For ZrTi2WC4 (R-3m), I determine with PBEsol calculations in VASP the biaxial strain in the (0001) plane at which the mean nearest-neighbour distance comes to 2.1831 Å within 0.0030 Å. I could only run calculations at -3, -1.5, 0, +1.5 and +3 %, so the answer is restricted to these settings.

The initial run at +1.5 % gives a value of 2.1999 Å. At this point my result was too high. It is known that stretching a crystal usually moves its atoms apart, so the next setting I chose was −1.5 %, and it yielded 2.1653 Å. A straight line through the last two runs reaches the target at about 0.0 %. The nearest available setting is 0 %, which gives 2.1822 Å. This is close enough to 2.1831 Å to meet the tolerance, and I stopped there.